## Choosing the strain along [0001] under uniaxial stress for a wanted uniaxial stress of Mg3Zn2CdSe3S3 (P31m)

Question: at which strain along [0001] under uniaxial stress does the uniaxial stress of Mg3Zn2CdSe3S3 (P31m) reach 0.77 GPa, within 0.20 GPa? Calculations with PET-OMAD-S in UPET 0.3.1 answer it. The only available settings are -2.4, -1.2, +1.2 and +2.4 %.

At +2.4 %, the first run gives 1.61 GPa. Because more stretching needs more tensile stress, a value that is too high points to +1.2 % as the next setting. It gives 0.76 GPa. The target, 0.77 GPa, is reached within tolerance, so the search ends here after two runs.